Question: which of 9 crystals of space group P-6m2 has a maximum zone-centre phonon frequency without LO shift of 320 cm⁻¹, within 20 cm⁻¹? The maximum zone-centre phonon frequency without LO shift is calculated for one candidate at a time, with PET-OMat-S in UPET 0.3.1.

Listed here: bulk modulus for every candidate, taken from earlier calculations.

| candidate | bulk modulus (GPa) |
|---|---|
| W4MoN5 | 358.90 |
| ZrVCo6Ge5 | 176.45 |
| CaMg4Sc | 35.34 |
| TaNbCo12Mo2 | 227.01 |
| MgTiHg6 | 51.95 |
| Sr2AgPtAs2 | 58.87 |
| Cr4GaTlC2 | 129.81 |
| ScV2BrN2 | 116.74 |
| Ta2W3CN4 | 335.31 |

Earlier results for crystals of space group P-6m2 show that those with a higher bulk modulus mostly have a higher maximum zone-centre phonon frequency without LO shift. This guides the choice. The first calculation, for ZrVCo6Ge5, gives 355 cm⁻¹. To bring the value down, Cr4GaTlC2 is chosen (bulk modulus 129.81 GPa, lower). Result: 641 cm⁻¹. For Cr4GaTlC2 the value went the wrong way. The bulk modulus alone does not decide the outcome. Since the value is too high, a crystal with a lower bulk modulus is chosen next. This is CaMg4Sc, with 35.34 GPa, and it gives 330 cm⁻¹. Close enough to 320 cm⁻¹, so this crystal is the answer. Stopped after three runs.